### Finding a crystal with a given mean nearest-neighbour distance among crystals of space group R-3m

Let us find, among 11 crystals of space group R-3m, one whose mean nearest-neighbour distance is 2.084 Å within 0.040 Å. We calculate the candidates one by one with PET-MAD-S 1.6 in UPET. To guide the choice, we use the mean atomic mass, which is known for all candidates:

| candidate | mean atomic mass (u) |
|---|---|
| Ba2CuClO2 | 68 |
| Li2TaCo3O8 | 36 |
| Zr2HfAl2N5 | 48 |
| Mg4AlIn3 | 59 |
| CaC2 | 21 |
| Zn6GaBi | 84 |
| Zr2V2C3N | 42 |
| La2ZnGaAg4 | 106 |
| Zr5SiN8 | 43 |
| CuBiF4 | 58 |
| ScZrH4 | 23 |

Among crystals of space group R-3m, a higher mean atomic mass has mostly gone with a larger mean nearest-neighbour distance in earlier results, which tells us where to look.

The first candidate is CuBiF4. Its mean nearest-neighbour distance comes out as 2.309 Å. That's above the target. Next is Zr5SiN8, whose mean atomic mass is lower at 43 u, and it gives 2.052 Å. So this crystal is the one we were looking for.